Which of 17 crystals of space group P4/mmm that contain silicon has a maximum zone-centre phonon frequency without LO shift of 397.71 cm⁻¹, within 10.00 cm⁻¹? The maximum zone-centre phonon frequency without LO shift is calculated with PBE in VASP, one candidate at a time. The table below lists the mean nearest-neighbour distance of each candidate, taken from earlier calculations.

| candidate | mean nearest-neighbour distance (Å) |
|---|---|
| CoRuSi2 | 2.4566 |
| Co2SiGe | 2.4343 |
| Ru2SiGe | 2.5867 |
| Ca2TiSiO6 | 1.9831 |
| NiRuSi2 | 2.4791 |
| TiNiSi2 | 2.6005 |
| BaIn4Si3 | 2.8722 |
| BaZn4Si3 | 2.6517 |
| ZrRuSi2 | 2.7673 |
| ZrPdSi2 | 2.7799 |
| FeSi2 | 2.3489 |
| CoNiSi4 | 2.3213 |
| HfSiN2 | 2.2296 |
| CoWSi2 | 2.5086 |
| CoPdSi2 | 2.4806 |
| IrRuSi2 | 2.5675 |
| NiPdSi4 | 2.3998 |

For crystals of space group P4/mmm that contain silicon, previous results suggest a simple guide: where the mean nearest-neighbour distance is larger, the maximum zone-centre phonon frequency without LO shift is mostly lower. The candidates are picked with this in mind.

We begin with BaIn4Si3. Its maximum zone-centre phonon frequency without LO shift comes out as 339.44 cm⁻¹. Because this is too low, we try ZrRuSi2, which has a smaller mean nearest-neighbour distance (2.7673 Å), and obtain 363.38 cm⁻¹. The last two points, on a straight line, reach the target at a mean nearest-neighbour distance near 2.6169 Å. The nearest candidate still untried is TiNiSi2 (2.6005 Å), which gives 392.23 cm⁻¹. This crystal is the one that was looked for, so the search ends here.